This search looked for a mean nearest-neighbour distance of 2.059 Å, within 0.060 Å, among 15 crystals of space group P-1. The mean nearest-neighbour distance was computed candidate by candidate with MACE-MPA-0+D3(BJ) in MACE.

The table below gives the known mean atomic mass of every candidate.

| candidate | mean atomic mass (u) |
|---|---|
| Re3S4Cl | 90 |
| Na4CuPdF8 | 30 |
| ZrHfCl8 | 55 |
| As2S3 | 49 |
| NaBH8O7 | 9 |
| Na2CaZrO4 | 30 |
| Hf4TiSnS12 | 70 |
| RbBH8O7 | 13 |
| Sn2SeS3 | 69 |
| CsKTl2O2 | 102 |
| TeI | 127 |
| CuPbF6 | 48 |
| SiGe2SnO8 | 35 |
| CsSb2Se4 | 99 |
| P2H2C9S2Cl2 | 18 |

Earlier results for crystals of space group P-1 showed that those with a higher mean atomic mass mostly had a larger mean nearest-neighbour distance. This trend guided the choice of candidates. The first calculation, for RbBH8O7, returned 1.189 Å. Below target, so the search moved to a higher mean atomic mass: Hf4TiSnS12 (70 u) gave 2.504 Å. Linear estimate of the mean atomic mass at the target: about 51 u. Nearest remaining candidate: As2S3 (49 u). Result: 2.282 Å. The result lay above the target. The next candidate, SiGe2SnO8, had a lower mean atomic mass (35 u) and gave 1.849 Å. A straight line through the last two results put the target at a mean atomic mass of about 42 u. Of the remaining candidates, CuPbF6 came nearest (48 u) and gave 2.005 Å. With this result inside the tolerance, the crystal was identified and no further candidates were examined. The search used five runs.